We searched for the biaxial strain in the (0001) plane that brings the volume per atom of AlInCu2O4 (P-3m1) to 11.499 Å³ within 0.020 Å³, calculating each setting with MACE-MPA-0+D3(BJ) in MACE 0.3.16. The available runs are restricted to -2.4, -1.6, -0.8 and 0 %, and intermediate settings were not computed.

We started at 0 %, which gives 11.947 Å³. The value so far is too high, and since stretching a crystal usually gives it more volume, the next run moved to -0.8 %, which gave 11.800 Å³. A linear estimate from the last two runs points to about -2.44 %. We used -2.4 %, as near to this as possible, and found 11.509 Å³. At -2.4 % we obtain 11.509 Å³, close enough to 11.499 Å³, and the search is complete after three runs.